## Finding the biaxial strain in the (001) plane that gives NbC (rock salt) a chosen mean nearest-neighbour distance

Our goal: tune the biaxial strain in the (001) plane until the mean nearest-neighbour distance of NbC (rock salt) comes to 2.2175 Å, to within 0.0010 Å. Each run is a PBEsol calculation done in VASP 6.6.1. The settings we can run are 0, +1, +2 and +3 %, and those are the only ones available to us.

A first run at +3 % gives 2.2031 Å. Since the first run sat at one end of the range and its value was already too low, there is only one direction left to go. So we move to +1 %, which gives 2.2171 Å. That is within the tolerance of the target, so the search ends here.